We want the biaxial strain in the (001) plane that brings the mean nearest-neighbour distance of Mg2AlAgSe4 (I-42m) to 2.449 Å, allowing 0.001 Å either way. Calculations with LDA in GPAW settle this. The settings we can compute are limited to 0, +0.8, +1.6 and +2.4 %.

To begin with, we calculate at 0 % and get 2.445 Å. With the value too low at this point, the physics helps: stretching a crystal usually moves its atoms apart. Following that, the next setting is +1.6 %, which gave 2.452 Å.

From a straight line through the two latest points, the target should lie near +0.91 %. At +0.8 %, the nearest available setting, we get 2.449 Å. That is inside the tolerance for a target of 2.449 Å, so we stop after three runs.